Calculations with MS-B86bl (VASP) were used to establish which strain along [001] under uniaxial stress brings the band gap of VCu3S4 (P-43m) to 1.19 eV, with a tolerance of 0.01 eV. Runs are restricted to 0, +1.2, +2.4 and +3.6 %.

Starting at 0 %, the calculation yields 1.23 eV. At the outermost setting the value already exceeded the target, which leaves settings on one side only. Of these, +1.2 % is run next, with a result of 1.19 eV. The result meets the target of 1.19 eV within the tolerance, which ends the search.